Adjusting biaxial strain in the (001) plane to obtain a given band gap for In5As4P (Cm)

Aim: the biaxial strain in the (001) plane that brings the band gap of In5As4P (Cm) to 0.512 eV, within 0.004 eV. Method: HSEsol in VASP. I took the crystal structures from a previous relaxation with r2SCAN. My calculations are restricted to the settings -4.5, -3, -1.5 and 0 %, so I cannot evaluate any value in between.

At -1.5 %, the first calculation yields 0.488 eV. The value is too low, but I do not yet know the direction. At -4.5 %, I obtain 0.524 eV.

A straight line through the last two runs reaches the target at about -3.5 %. The nearest available setting is -3 %, which gives 0.513 eV. The result lies within the tolerance. I end the search after three runs.